Among 12 sheets that contain tellurium, find one with an interlayer binding energy of 0.45 J/m² (tolerance 0.01 J/m²). Calculations: r2SCAN+D3(BJ) in VASP 6.6.1, one candidate per run. Previous calculations provide the layer spacing for each candidate, listed below.

| candidate | form | layer spacing (Å) |
|---|---|---|
| ScSbTe3 | turned 180°, Te over Te | 11.065 |
| ZnSnTe2 | turned 180°, Te over a hollow | 8.317 |
| BiSbTe2Se | turned 180°, Te over Sb | 10.320 |
| Bi2TeSe2 | parallel, Se over Se | 10.972 |
| NbTeSe | turned 180°, Se over Nb | 6.764 |
| GaInTe2 | turned 180°, Te over In | 8.769 |
| Bi2Te2S | parallel, Te over S | 10.186 |
| Ga2TeSe | parallel, Te over Ga | 8.268 |
| SnTeS | turned 180°, Te over S | 7.113 |
| Bi2Te2Se | turned 180°, Te over Se | 11.252 |
| MoTeS | parallel, Te over a hollow | 6.577 |
| HfTeSe | turned 180°, Se over Hf | 6.586 |

For sheets that contain tellurium, previous calculations show layer spacing and interlayer binding energy mostly moving in opposite directions: a larger layer spacing, a lower interlayer binding energy. The choice follows from that.

First candidate Bi2Te2Se, result 0.18 J/m². As the value fell short of the target, HfTeSe, whose layer spacing is smaller at 6.586 Å, was calculated next and gave 0.31 J/m². Fell short. Next, MoTeS, whose layer spacing is smaller at 6.577 Å, gives 0.45 J/m². That is the one, so no further candidates need to be checked.